I search 10 crystals that contain scandium for a formation energy of -1.6728 eV/atom, within 0.0500 eV/atom, calculating each candidate in turn with PBEsol in VASP.

The mean nearest-neighbour distance of each candidate is known from earlier calculations and is listed below.

\begin{tabular}{lr}
\hline
candidate & mean nearest-neighbour distance (Å) \\
\hline
YSc2GaN4 (I-4m2) & 2.226 \\
ScVN2 (R-3m) & 2.099 \\
ScGa2In3N6 (C2) & 2.179 \\
Ca2ScTaO6 (Fm-3m) & 2.143 \\
NaSc2FeO6 (R-3) & 1.937 \\
LaScFe2O6 (R32) & 1.984 \\
Sc2AlInS6 (R3) & 2.452 \\
ScInB2O6 (R-3) & 1.536 \\
YSc2AlN4 (I-4m2) & 2.175 \\
YSc5N6 (P-3m1) & 2.262 \\
\hline
\end{tabular}

For crystals that contain scandium, earlier results link a larger mean nearest-neighbour distance to a higher formation energy in most cases. I pick candidates with this in mind. The search begins with NaSc2FeO6. Its formation energy is -2.3905 eV/atom. Too low, so I move to a larger mean nearest-neighbour distance and pick Ca2ScTaO6 (2.143 Å). The result is -3.1796 eV/atom. The result for Ca2ScTaO6 moved away from the target, against the rule of thumb, so the mean nearest-neighbour distance is not all that counts. I continue the search. To bring the value up, we picked Sc2AlInS6, with a larger mean nearest-neighbour distance of 2.452 Å, and obtained -1.3470 eV/atom. Too high, so I move to a smaller mean nearest-neighbour distance and pick YSc2GaN4 (2.226 Å). The result is -1.4280 eV/atom. The result is above the target. Next is YSc2AlN4, with a smaller mean nearest-neighbour distance of 2.175 Å, which gives -1.6539 eV/atom. With this crystal the search is complete after five runs.